At which strain along [100] under uniaxial stress does the mean nearest-neighbour distance of SiGe3O8 (Immm) come to 1.8372 Å, to within 0.0010 Å? This is answered here by PET-OMat-S+D3(BJ) calculations using UPET. Calculations are available only at the settings -3.6, -2.4, -1.2 and 0 %.

Starting at -3.6 %, the calculation yields 1.8134 Å.

So far the value is too low. It is known that stretching a crystal usually moves its atoms apart, and the search is therefore moved to -2.4 %, where 1.8229 Å results.

Since the target was approached but not reached, the search is continued to -1.2 %, where 1.8324 Å is obtained.

The change was in the right direction but too small. A run further on, at 0 %, gives 1.8378 Å.

Agreement with the target within the tolerance is reached, and the search is closed, four runs having been made.

The exact target, 1.8372 Å, corresponds to about -0.13 % when the runs are interpolated.